Which of the films that contain oxygen has the wanted electron affinity: work so far

We are looking for a crystal among 9 films that contain oxygen whose electron affinity is 4.990 eV, to within 0.050 eV. Each candidate is calculated with LDA in CP2K, one after the other. Before these calculations, the structures had already been relaxed with PBE.

Below are the values of band gap for all candidates, as obtained in earlier calculations.

| candidate | crystal structure | film | band gap (eV) |
|---|---|---|---|
| TiSnPb2O6(010) | Amm2 | 16.0 Å | 1.918 |
| TiZnO3(0001) | R-3 | 18.8 Å | 3.019 |
| MgZnCdO3(11-20) | P3m1 | 4.7 Å | 0.984 |
| ScAlO3(001) | C2/m | 6.4 Å | 3.741 |
| MgGeO3(001) | C2/m | 5.9 Å | 2.059 |
| ZrSO(100) | P4/nmm | 14.4 Å | 1.261 |
| KLaTi2O6(100) | I-42m | 11.1 Å | 2.283 |
| TiO2(001) | P2_1/c | 5.0 Å | 2.660 |
| MgCd3O4(010) | Cm | 7.1 Å | 1.009 |

Earlier results for films that contain oxygen show that those with a larger band gap mostly have a smaller electron affinity. We use this to guide the choice of candidates.

The first candidate is MgCd3O4(010), and its electron affinity comes out as 5.189 eV.

The target lies lower, so we went to a crystal with a larger band gap: ZrSO(100), at 1.261 eV, which gives 5.003 eV.

This crystal is the one we were looking for, so the search stops here.